For PbSe (rock salt), where does the mean nearest-neighbour distance hit 3.0365 Å, to within 0.0050 Å, as we vary the share of Pb replaced by Sn? We find out with PBE in GPAW. Now, runs can be done at 0, 25, 50, 75 and 100 %, but not at any other setting.

We start at 100 %, which gives 3.0228 Å. An extreme setting was tried first, and its value is too low. The search therefore moves to the remaining side, starting with 50 %, which yields 3.0667 Å. Following a straight line through the last two results lands us near 84 %. Running at the closest setting, 75 %, we get 3.0458 Å. So 75 % and 100 % sit next to each other in the list of settings, and the target, 3.0365 Å, falls between their results, yet neither is close enough. The best we can do is 75 %, which gives 3.0458 Å. Drawing a straight line between the two results, the target would be reached at about 85 %.